Which pressure puts the lattice parameter a of KHf2InO6 (P4/mmm) at 4.024 Å, within 0.003 Å? Calculations with r2SCAN in VASP settle it. Runs are only available at 0, 2.5, 5 and 7.5 GPa.

First run at 0 GPa, result 4.067 Å. The value is too high, and since pressure usually shortens the lattice parameters, the next run uses 5 GPa. It gives 4.025 Å. That is close enough, so the search stops after two runs.